We are looking among 14 crystals of two elements for one with a minimum direct gap of 3.67 eV, give or take 0.30 eV. Candidates are calculated one by one with B3LYP in VASP. Before these calculations, the structures were relaxed with a different method, PBEsol. For reference, the known values of mean atomic mass are:

```
candidate         mean atomic mass (u)
WS3 (P4/ncc)                     70.00
AlAs (Pa-3)                      50.95
Si3Ge2 (R3m)                     45.90
Lu2O3 (R-3c)                     79.59
NiF2 (rutile)                    32.23
OsSi (P2_13)                    109.16
TiO2 (fluorite)                  26.62
SiO2 (C2/c)                      20.03
SnO2 (P6_222)                    50.24
BN (zinc blende)                 12.41
K3Bi (Fm-3m)                     81.57
Si5Ge3 (P-43m)                   44.79
GeO2 (rutile)                    34.88
Si2Sn (P3m1)                     58.29
```

For crystals of two elements, earlier results point to a trend: as the mean atomic mass goes up, the minimum direct gap mostly goes down. So a higher mean atomic mass suggests a smaller minimum direct gap, and we pick accordingly.

First up is Si3Ge2, with a minimum direct gap of 2.08 eV. That is too low, so we move to a crystal with a lower mean atomic mass: NiF2, at 32.23 u. It gives 5.62 eV. Linear estimate from the last two results: a mean atomic mass of about 39.76 u. Among the candidates left, GeO2 is closest (34.88 u) and gives 3.81 eV. This is the crystal we were looking for, so the search stops after three runs.